Among 12 crystals that contain gold, we look for one whose maximum zone-centre phonon frequency without LO shift equals 336 cm⁻¹, within 10 cm⁻¹, calculating one candidate after another with PBE in VASP. The following table gives the mean atomic mass of the candidates, known before the search.

```
candidate,mean atomic mass (u)
AlAuN2 (R3m),63
Au3Pd (Cu3Au type),174
Ag2AuSb (P3m1),134
CuAgAu2 (P4/mmm),141
SrAuSi3 (I4mm),74
AgAuPb2 (Heusler),180
Ag2AuSn (P3m1),133
CsAuSe (Cmcm),136
K2AuBi (F-43m),121
RbKAu2 (Heusler),130
ScGa2Au (Heusler),95
AuSn3 (Fm-3m),138
```

Among crystals that contain gold, a higher mean atomic mass mostly goes with a lower maximum zone-centre phonon frequency without LO shift, according to earlier results. The search uses this to choose among the candidates.

1. A calculation on AlAuN2 opens the search and returns 669 cm⁻¹.
2. Since the value is too high, the next choice is Ag2AuSb, with a higher mean atomic mass of 134 u. The calculation returns 148 cm⁻¹.
3. Since the value is too low, the next choice is SrAuSi3, with a lower mean atomic mass of 74 u. The calculation returns 340 cm⁻¹.

This crystal matches the target of 336 cm⁻¹, so no further candidate is needed.